The search ran over 10 crystals of two elements, looking for a mean nearest-neighbour distance of 2.8406 Å within 0.0300 Å. Candidates were calculated one after another with rev-vdW-DF2 in VASP.

The table below gave the mean atomic mass of each candidate, known before the search started.

```
candidate  structure  mean atomic mass (u)
BiCl            C2/m                 122.2
CuAg7          Fm-3m                 102.3
CdSe        wurtzite                  95.7
ZnO         wurtzite                  40.7
In2Se3          R-3m                  93.3
PdTe2           Pbca                 120.5
Mn3Ge          Pm-3n                  59.4
NiB             Cmcm                  34.8
In2S3           R-3m                  65.2
InSe        P6_3/mmc                  96.9
```

Earlier results for crystals of two elements showed that those with a higher mean atomic mass mostly had a larger mean nearest-neighbour distance. We used that to guide the choice.

1. We started with In2S3, which gave 2.5950 Å.
2. It was too low, so we went for a crystal with a higher mean atomic mass. That was CdSe, at 95.7 u, and it came out at 2.6639 Å.
3. Since the result was below the target, we moved to a higher mean atomic mass and took PdTe2 (120.5 u), which gave 2.7381 Å.
4. That was too low, so the next crystal had a higher mean atomic mass. It was BiCl, with 122.2 u, and it gave 2.8486 Å.

So this was the crystal we had been looking for.